The task is to locate the strain along [001] under uniaxial stress for which the volume per atom of CoNi3O4 (Cmmm) equals 9.298 Å³, with a tolerance of 0.009 Å³. All runs use rigid-ion Morse in LAMMPS. Because the runs were restricted to 0, +1, +2 and +3 %, intermediate settings are not considered here.

For the first run, at +3 %, the value obtained is 9.419 Å³. Given that stretching a crystal usually gives it more volume, and that the present value is too high, the setting +2 % follows. Its result is 9.370 Å³.

Drawing a straight line through the two most recent results puts the target near +0.5 %. The closest setting that can be used, +1 %, yields 9.322 Å³. The last step moved in the right direction but not far enough. A run further on, at 0 %, gives 9.276 Å³. The target 9.298 Å³ falls between the results for 0 % and +1 %, which are adjacent settings. Both miss the tolerance. Closest: 0 %, at 9.276 Å³. A straight line between the two results crosses the target near +0.5 %.

A complete record of the runs, in the order they were made, is given below.

| strain (%) | volume per atom (Å³) |
|---|---|
| 3 | 9.419 |
| 2 | 9.370 |
| 1 | 9.322 |
| 0 | 9.276 |